### How to search crystals of four elements for a target band gap

Our goal is a crystal with a band gap of 4.11 eV, within 0.20 eV, chosen from 12 crystals of four elements. The calculations use r2SCAN in VASP 6.6.1, and we run them for one candidate at a time. For each candidate, the mean nearest-neighbour distance is already known from earlier calculations. The table that follows lists them.

\begin{tabular}{lrr}
\hline
candidate & structure & mean nearest-neighbour distance (Å) \\
\hline
Al4GaSb2As3 & I-4m2 & 2.527 \\
BaTi2SnO6 & Amm2 & 1.990 \\
Sr3HfMn2O9 & P4/mmm & 2.079 \\
K2TiAg2Te4 & P4\_2/mcm & 2.916 \\
MgCdHg2Te4 & Pmm2 & 2.819 \\
Ba3AsPO8 & R3m & 1.862 \\
Mg2ZnCd3O6 & Cm & 2.025 \\
NiPd3Pt2Si3 & Pm & 2.390 \\
Y2TaNbO8 & C2 & 1.959 \\
Ti4WC2N3 & R3m & 2.129 \\
Cs2SnI3Br3 & R3m & 3.023 \\
Cu2AgPd3Sn2 & Pm & 2.726 \\
\hline
\end{tabular}

When we choose among the candidates, a pattern from earlier results helps. In crystals of four elements, those with a larger mean nearest-neighbour distance mostly have a smaller band gap.

1. Our first choice is MgCdHg2Te4, and the calculation gives 0.64 eV.
2. Since the value is too low, a crystal with a smaller mean nearest-neighbour distance is chosen next. This is BaTi2SnO6, with 1.990 Å, and it gives 1.98 eV.
3. Too low, so next comes Ba3AsPO8 with a smaller mean nearest-neighbour distance of 1.862 Å, giving 5.20 eV.
4. Joining the last two results with a straight line points to a mean nearest-neighbour distance near 1.905 Å. We choose Y2TaNbO8, whose mean nearest-neighbour distance of 1.959 Å is closest, and get 4.13 eV.

That is within the tolerance, which means we have found the crystal we wanted.